Which of 13 crystals of space group Pm has a bulk modulus of 153.8 GPa, within 5.0 GPa? We calculate bulk modulus for one candidate at a time, at the MACE-MPA-0 level with MACE.

From earlier calculations, the volume per atom of every candidate is already known and is given in the following table.

| candidate | volume per atom (Å³) |
|---|---|
| Ir4Si3Ge | 14.79 |
| MgGa2SnN4 | 13.06 |
| HfTi2NiSi4 | 14.62 |
| Pd3PtSi4 | 14.84 |
| Ga3In3As4P2 | 25.63 |
| TiNi2PdGe4 | 15.31 |
| Al7BSb4As4 | 25.28 |
| Mg4TeS3 | 25.83 |
| NbCo3Ir3Mo | 13.48 |
| NiPd2RuSi4 | 13.85 |
| ScGa3In4N8 | 14.23 |
| Ni3PdSi2Ge2 | 13.52 |
| ZrTiSiGe | 16.90 |

Earlier results for crystals of space group Pm indicate that those with a larger volume per atom mostly have a lower bulk modulus, which is used to guide the search.

The calculation for TiNi2PdGe4 comes first and returns 112.8 GPa. Since the value is too low, NbCo3Ir3Mo is tried next, having a smaller volume per atom of 13.48 Å³. It yields 282.7 GPa. The linear estimate for volume per atom is about 14.87 Å³. Of the remaining candidates, Pd3PtSi4 (14.84 Å³) is nearest and returns 153.8 GPa. Since this agrees with the target of 153.8 GPa, the search ends with this crystal.